## Adjusting pressure to obtain a given lattice parameter b for NbSnO4 (Cmmm)

At which pressure does the lattice parameter b of NbSnO4 (Cmmm) reach 6.89 Å, within 0.01 Å? Calculations with SevenNet-0 in SevenNet are used to answer this. Calculations are available at 0, 3, 6 and 9 GPa and at no other settings.

The first run, at 3 GPa, gives 6.92 Å. With the current result too high, the next step follows from the fact that pressure usually shortens the lattice parameters. That step is 6 GPa, and its value is 6.89 Å. That is close enough to the target of 6.89 Å, so no further run is needed.